This memo tracks a search: for RuP2 (Pnnm), what pressure brings the mean nearest-neighbour distance to 2.263 Å within 0.002 Å? Each run uses r2SCAN in the unnamed code. The settings available for runs are 0, 4, 8 and 12 GPa, and only those.

We start at 0 GPa and get 2.277 Å. So far the result is too high. We know that pressure usually brings the atoms closer together, so that points to 8 GPa as the next setting. It gives 2.249 Å. A linear estimate from the last two points puts the target near 4.0 GPa, so we run the closest setting, 4 GPa, and get 2.262 Å. Close enough to the target of 2.263 Å, so we are done after three runs.